Which biaxial strain in the (0001) plane gives ZrHfNbN3 (P3m1) a mean nearest-neighbour distance of 2.2407 Å, to within 0.0009 Å? We find out by calculating with r2SCAN in VASP 6.6.1. Here the calculations cover 0, +0.8, +1.6 and +2.4 % and no other settings.

We start at 0 % and get 2.2282 Å. Right now we are too low. Here the physics helps: stretching a crystal usually moves its atoms apart. That points us to +1.6 %, which gives 2.2403 Å. That is within the tolerance, so we stop here after two runs.